This study identifies, by calculation, the pressure required for the lattice parameter a of Zn3AsP (Cmme) to equal 8.01 Å within 0.02 Å. All runs use r2SCAN as implemented in VASP 6.6.1. No settings other than 0, 4, 8 and 16 GPa were included in the calculations.

Starting at 8 GPa, we obtain 7.76 Å. The present value is too low. Because pressure usually shortens the lattice parameters, the appropriate next setting is 4 GPa, and this yields 7.87 Å. A linear estimate from the two latest runs gives approximately -1.1 GPa. Running at the nearest available setting, 0 GPa, yields 8.00 Å. The result agrees with 8.01 Å to within the tolerance, so the search ends here, after three runs in total.